The question is which of 15 crystals that contain manganese reaches a maximum zone-centre phonon frequency without LO shift of 236.9 cm⁻¹ within 8.0 cm⁻¹. Calculations with SevenNet-l3i5 in SevenNet 0.13.0 address one candidate at a time. Candidates, with mean atomic mass as already known:

```
candidate            mean atomic mass (u)
MnGa2O4 (spinel)                    36.91
Mn2Fe2Ni11Pd (Amm2)                 60.85
TiVMnFe (P4mm)                      52.40
LaMnZn2 (P4/mmm)                    81.15
Mn3Fe9Co4 (Pmmm)                    56.45
MnCu3 (Cu3Au type)                  61.39
MnAlCoNi (P4mm)                     49.89
Mn3Zn4Ni (Cmmm)                     60.63
MnCoNi (I4mm)                       57.52
MnCd4S5 (P3m1)                      66.49
Mn3Co4Ni (Amm2)                     57.40
Na2MnZnO4 (P-6m2)                   28.79
Mn3Si (Fm-3m)                       48.22
MnFe2Ni9 (P4/mmm)                   57.91
MnFe5Co (Cm)                        56.16
```

The choice relies on earlier results for crystals that contain manganese: where the mean atomic mass is higher, the maximum zone-centre phonon frequency without LO shift is mostly lower.

Starting with Na2MnZnO4, the calculation gives 446.9 cm⁻¹. A candidate with a higher mean atomic mass should bring the value down. The next one is TiVMnFe, whose mean atomic mass is 52.40 u, and it gives 321.8 cm⁻¹. Linear estimate: target at mean atomic mass ≈ 68.42 u. The closest remaining candidate, MnCd4S5 at 66.49 u, gives 296.5 cm⁻¹. Above target. LaMnZn2, whose mean atomic mass is higher at 81.15 u, gives 169.1 cm⁻¹. The search ended without a match. The results so far and the search rule place the wanted mean atomic mass between 66.49 u and 81.15 u. No untried candidate falls in that range. The closest result was for MnCd4S5, at 296.5 cm⁻¹.